This search asks which of 10 crystals with the rock-salt structure that contain sulfur has a maximum zone-centre phonon frequency without LO shift of 225 cm⁻¹ to within 6 cm⁻¹. Candidates are calculated one by one with PET-OMAD-S, using UPET. Here are the bulk moduli of the candidates, from calculations done before.

```
candidate  bulk modulus (GPa)
YS                       96.2
BaS                      44.8
CdS                      77.1
CaS                      61.6
LaS                     101.5
LuS                     116.8
ScS                     105.0
ZrS                     135.5
NiS                     157.1
PbS                      53.2
```

Among crystals with the rock-salt structure that contain sulfur, a higher bulk modulus has in earlier results mostly gone with a higher maximum zone-centre phonon frequency without LO shift, and we use this to pick the next candidate.

The first candidate is LuS, and its maximum zone-centre phonon frequency without LO shift comes out as 241 cm⁻¹.

We need a lower value, so we choose ScS with its lower bulk modulus of 105.0 GPa. It gives 332 cm⁻¹.

The rule of thumb fails for ScS, whose result lies further from the target. So the bulk modulus is only part of the story, and we go on. Since the value is too high, we move to PbS, which has a lower bulk modulus (53.2 GPa). The result is 71 cm⁻¹.

Linear estimation from the last two results points to a bulk modulus of about 83.8 GPa. Next is CdS, closest at 77.1 GPa, giving 146 cm⁻¹.

From the last two results, a linear estimate suggests a bulk modulus of about 102.3 GPa. We take LaS, the nearest remaining crystal at 101.5 GPa, and get 228 cm⁻¹.

So this is the crystal that matches the target of 225 cm⁻¹, and the search ends.